Which of these 12 point defects in crystals that contain germanium has a change in volume per atom of −3.04 %, within 0.20 %? I calculated the change in volume per atom with AM05 in VASP, one candidate at a time.

The distance to the site's neighbours of each candidate is already known from earlier calculations, and I list it in the table below.

| candidate | crystal structure | defect | mean distance to neighbours (Å) |
|---|---|---|---|
| LiPd2Ge | Heusler | 25% Al | 2.59 |
| Ge3Sn | P3m1 | 11.1% P | 2.52 |
| Li2GePbS4 | I-42m | Al-doped, cell of 32 atoms | 2.25 |
| SiGe2 | P3m1 | Sb-doped, cell of 24 atoms | 2.62 |
| Si3Ge | R3m | 8.33% Ga, +1% biaxial strain in the (0001) plane | 2.39 |
| Ge | diamond | 3.12% N | 2.12 |
| Si3Ge5 | Cm | P-doped, cell of 32 atoms | 2.39 |
| Si3Ge3Sn2 | P3m1 | 16.7% Al, −1.5% biaxial strain in the (0001) plane | 2.52 |
| SiGe7 | R3m | Al-doped, cell of 32 atoms | 2.46 |
| Ni6Pt2Si7Ge | Pm | 16.7% Al | 2.67 |
| Si3Ge4Sn | Amm2 | Sb-doped, −2% biaxial strain in the (001) plane, cell of 32 atoms | 2.61 |
| Mg2Ge | antifluorite | Ca-doped, cell of 24 atoms | 2.83 |

I chose the next candidate using a trend from earlier results for point defects in crystals that contain germanium: where the distance to the site's neighbours is larger, the change in volume per atom is mostly larger as well.

For Sb-doped Si3Ge4Sn, the first one I calculated, the change in volume per atom is 0.35 %. Above the target, so I went to a smaller distance to the site's neighbours. Al-doped Li2GePbS4 (2.25 Å) gives 0.24 %. Too high. I moved to Ge with 3.12% N, whose distance to the site's neighbours is smaller at 2.12 Å, and got −3.13 %. That matches the target of −3.04 % within the tolerance, so this crystal is the one, found after three runs.